A target band gap among crystals that contain oxygen

Calculations with PBE+D3(BJ) in SIESTA are run on one candidate at a time to find which of 12 crystals that contain oxygen has a band gap of 0.85 eV, within 0.20 eV. The calculations start from crystal structures that had previously been relaxed with PBEsol. The known mean atomic masses of the candidates are given in the table that follows.

| candidate | structure | mean atomic mass (u) |
|---|---|---|
| MgZn3O4 | P3m1 | 36 |
| GeO2 | P4_12_12 | 35 |
| CuAgO | Cmcm | 62 |
| Ge2N2O | Cmc2_1 | 38 |
| Mg2SiO4 | P-3m1 | 20 |
| In2O3 | C2/m | 56 |
| La2AlGaO6 | P4/mcc | 47 |
| LiAlO2 | R-3m | 16 |
| MgZn2CdO4 | P3m1 | 41 |
| MgSn2O5 | Cmcm | 43 |
| SiGeN2O | P2_1 | 29 |
| Na4PbO4 | P-1 | 40 |

Earlier results for crystals that contain oxygen show that those with a higher mean atomic mass mostly have a smaller band gap, and this guided the choice of candidates.

1. The first candidate is La2AlGaO6, which gives 3.49 eV.
2. The result is too high. A crystal with a higher mean atomic mass is chosen next, namely CuAgO, with 62 u, and the calculation gives 0.76 eV.

With this the search ended, since this crystal meets the target of 0.85 eV, after two runs in total.